Exercise: the biaxial strain in the (001) plane that gives BaSrHf2O6 (P4/mmm) a chosen in-plane stress

At what biaxial strain in the (001) plane is the in-plane stress of BaSrHf2O6 (P4/mmm) equal to 10.377 GPa, within 1.000 GPa? We answer with PBEsol runs in VASP 6.6.1. Only the settings -3, -1.5, +1.5 and +3 % can be used for runs.

We begin at -1.5 % and obtain -6.671 GPa. Because more stretching needs more tensile stress, a result that is too low calls for +3 % next. It gives 10.367 GPa. The result meets the target 10.377 GPa within the tolerance, so no further run is needed.